We searched 12 crystals that contain gallium for a formation energy of -3.107 eV/atom within 0.060 eV/atom, running PBEsol in Quantum ESPRESSO on one candidate at a time.

Earlier calculations had given the volume per atom for every candidate, as listed below.

\begin{tabular}{lr}
\hline
candidate & volume per atom (Å³) \\
\hline
AlGa4SbAs4 (I-4m2) & 23.8 \\
Ga5As4P (R3m) & 22.2 \\
GaIn3N4 (P-43m) & 14.3 \\
Zn4GaRe (F-43m) & 13.8 \\
AlGa5Sb6 (P3m1) & 28.5 \\
Ga2SbP (P3m1) & 24.2 \\
Zn2GaIn3O8 (R-3m) & 12.1 \\
Al3Ga3Sb4As2 (Pmm2) & 26.8 \\
Y2AlGaO6 (P-6m2) & 12.0 \\
Al2GaP2N (I-4m2) & 16.3 \\
GaCuSiSe4 (Ama2) & 22.6 \\
GaO (I4/mmm) & 13.7 \\
\hline
\end{tabular}

Earlier results for crystals that contain gallium showed that those with a larger volume per atom mostly had a higher formation energy, and this guided the choice.

First, Zn4GaRe was calculated and gave 0.309 eV/atom. This was too high, so the next candidate had a smaller volume per atom: Y2AlGaO6, at 12.0 Å³. It gave -3.071 eV/atom. This was the crystal being looked for, and the search ended there.